The runs below search 13 films with (10-10) faces for one whose electron affinity is 3.47 eV, allowing 0.08 eV either way. Each run covers one candidate and uses HSE03 in VASP. The calculations use structures that had first been relaxed with PBEsol. Previous calculations provide the band gap of each candidate. They are summarised in the table below.

| candidate | crystal structure | film | band gap (eV) |
|---|---|---|---|
| SiC(10-10) | P6_3mc | 8.0 Å, H-capped | 3.5 |
| CdTe(10-10) | wurtzite | 7.9 Å | 2.0 |
| HgTe(10-10) | wurtzite | 12.0 Å | 0.8 |
| CuH(10-10) | wurtzite | 12.2 Å | 1.2 |
| InAs(10-10) | wurtzite | 14.9 Å | 0.9 |
| Al2Ga2In2As3P3(10-10) | – | 7 Å, P at the surface | 1.8 |
| MgO(10-10) | wurtzite | 14.3 Å | 4.1 |
| AlAs(10-10) | wurtzite | 13.9 Å | 2.0 |
| AlF3(10-10) | R-3c | 7.1 Å | 8.0 |
| AlGaInAs3(10-10) | – | 7 Å, As at the surface | 1.4 |
| Pb3SeS2(10-10) | P-3m1 | 3.7 Å | 1.2 |
| Al2Ga2In2Sb3As3(10-10) | – | 7 Å, Sb at the surface | 0.6 |
| AlGaCu2O4(10-10) | P-3m1 | 12.6 Å | 2.1 |

Within films with (10-10) faces, previous results show an opposite trend between the two properties: as the band gap increases, the electron affinity mostly decreases. The next candidate is chosen with this in mind.

The search begins with Al2Ga2In2Sb3As3(10-10), which gives 3.66 eV. That is above the target. The next candidate therefore has a larger band gap: CuH(10-10), at 1.2 eV, which gives 3.77 eV. Against the rule of thumb, the result moved away from the target with CuH(10-10). The band gap does not account for everything, so the search goes on. To bring the result down, the search picks a crystal with a larger band gap: AlGaCu2O4(10-10) (2.1 eV). It gives 3.55 eV. This is the crystal that was looked for, found after three runs.